**Searching among crystals of space group P4/mmm for a target Fermi velocity**

Which of 10 crystals of space group P4/mmm has a Fermi velocity of 2.92 ×10⁵ m/s, within 0.30 ×10⁵ m/s? To find out, the Fermi velocity was calculated for one candidate after another with TPSS in VASP. The crystal structures had already been relaxed with r2SCAN before these calculations were done. The mean atomic mass of each candidate is already known and is listed in the table below.

```
candidate	mean atomic mass (u)
Zr2TiZn	73.9
TiNbRu2	85.7
Zr2TiAl	64.3
InAuPd2	131.2
Pt2SeS	125.3
InAg2Au	131.9
Zr2TiIn	86.3
TiAlRu2	69.2
TaRu	141.0
TiTaRu2	107.7
```

In earlier results for crystals of space group P4/mmm, the mean atomic mass and the Fermi velocity mostly rise together, with a higher mean atomic mass going with a higher Fermi velocity, and this guided the choice. I began with InAuPd2, which gives 6.28 ×10⁵ m/s. The value is above the target, so the next candidate has a lower mean atomic mass. This is TiTaRu2 (107.7 u), which gives 3.28 ×10⁵ m/s. As this is too high, a crystal with a lower mean atomic mass was needed, and Zr2TiIn, at 86.3 u, gives 2.85 ×10⁵ m/s. This is close enough to 2.92 ×10⁵ m/s to meet the tolerance, so this crystal is the one that was wanted.